Here the question is at which pressure the lattice parameter c of Pt3Te2Se4 (C2/m) comes to 5.37 Å (within 0.01 Å). Calculations with PBE in GPAW provide the answer. Runs are available at 0, 0.5, 1 and 1.5 GPa and at no other settings.

At 1.5 GPa, the starting point, the result is 5.12 Å. The value so far is too low. Since pressure usually shortens the lattice parameters, the next run moved to 0.5 GPa, which gave 5.24 Å. The direction was right, but the step was too small. A run at 0 GPa gives 5.37 Å. That result lies within the tolerance, and no further runs were needed. The search took three runs in total.